The question here is at which share of Hf replaced by Ti the electronic permittivity of ZrHf3O8 (P-42m) reaches 5.3, within 0.1. I answered it with PBEsol calculations in VASP 6.6.1. Keep in mind that we can run it at 0, 33.3, 66.7 and 100 %, and at no other setting.

Starting at 100 %, the result was 7.3.

Next comes 33.3 %, with a result of 5.6. The reason for this choice is that the first run, at an end of the available settings, gave a value that was too high, which leaves only one side open.

The result moved towards the target but didn't reach it, so I went on to 0 %, which gave 5.3.

That meets the target within the tolerance, so there was no need to go further. In all, the search used three runs.